The aim is to identify, among 12 crystals that contain arsenic, a crystal with an estimated Vickers hardness of 6.50 GPa within 0.09 GPa, calculating the estimated Vickers hardness of one candidate after another with PBE in the unnamed plane-wave code.

Values of the formation energy from earlier calculations are available for all candidates and are shown below.

```
candidate           formation energy (eV/atom)
GaAlAs2 (P-4m2)                          -0.42
Al2AsP (R3m)                             -0.56
Al2SbAs (R3m)                            -0.29
InAs (zinc blende)                       -0.24
Al4SbAsP2 (R3m)                          -0.43
AlIn2AsP2 (P3m1)                         -0.33
In2SbAs (R3m)                            -0.16
GaInAs2 (P-4m2)                          -0.28
Ga4In2As3P3 (Cm)                         -0.32
Ga2SbAs (R3m)                            -0.22
In3AsP2 (P3m1)                           -0.24
In6AsP5 (C222)                           -0.24
```

Among crystals that contain arsenic, a higher formation energy has generally gone together with a lower estimated Vickers hardness in earlier results, which helps to decide which candidate to try.

The crystal Ga2SbAs comes first, and its estimated Vickers hardness turns out to be 4.92 GPa.

That is too low, so a crystal with a lower formation energy is chosen next: GaAlAs2, whose formation energy is -0.42 eV/atom. It gives 6.08 GPa.

Since the result lies below the target, the next candidate should have a lower formation energy. The crystal Al4SbAsP2, with -0.43 eV/atom, gives 5.92 GPa.

With Al4SbAsP2 the value went the wrong way, despite what the formation energy suggested, so more than the formation energy is at work here. Further candidates follow. As the result is too low, the search moves to a lower formation energy and takes Al2AsP (-0.56 eV/atom), which comes out at 6.53 GPa.

This meets the target of 6.50 GPa within the tolerance, so this crystal is the match, after four runs.